Calculations with SevenNet-0 in SevenNet are made, one candidate after another, to find which of 10 crystals of four elements reaches a shear modulus of 18.29 GPa within 3.00 GPa. Earlier calculations provide the volume per atom for every candidate. These values are given in the following table.

```
candidate    structure  volume per atom (Å³)
Zn3Be3Se2S4         Cm                18.383
Hf2TiMoSi8          P2                14.982
ZnSnTeSe           R3m                28.466
ZnInNiSn          P3m1                19.450
Ti2NbCN2          Immm                10.268
Mg2SiGeN4         P2_1                11.436
Zr3Co3Si2Ge      P-62m                15.191
LiScRhSb         F-43m                16.811
TiCo3Rh3W        P-4m2                13.214
TiNb2Co8Mo        P3m1                12.495
```

Earlier results for crystals of four elements show that those with a larger volume per atom mostly have a lower shear modulus. This guides the choice of candidates. The search begins with Mg2SiGeN4. Its shear modulus is calculated to be 83.17 GPa. A larger volume per atom is called for, as the last value was too high. For ZnInNiSn, with a volume per atom of 19.450 Å³, the calculation gives 18.19 GPa. This value agrees with the target of 18.29 GPa within the tolerance, so this crystal is the one sought.